This section reports on a search for the biaxial strain in the (010) plane at which CoNi2Cu (P2/m) attains a Fermi velocity of 2.443 ×10⁵ m/s, with a tolerance of 0.002 ×10⁵ m/s. All runs use PBEsol in Quantum ESPRESSO. The runs are restricted to -3.6, -2.4, -1.2 and 0 %, and no other settings are available.

The initial run was made at 0 % and produced 2.447 ×10⁵ m/s.

The first run used the setting at one end of the range, and its value came out too high. That leaves only the settings on one side, so -1.2 % is tried next. It gives 2.442 ×10⁵ m/s. The tolerance is met, and the search is accordingly closed.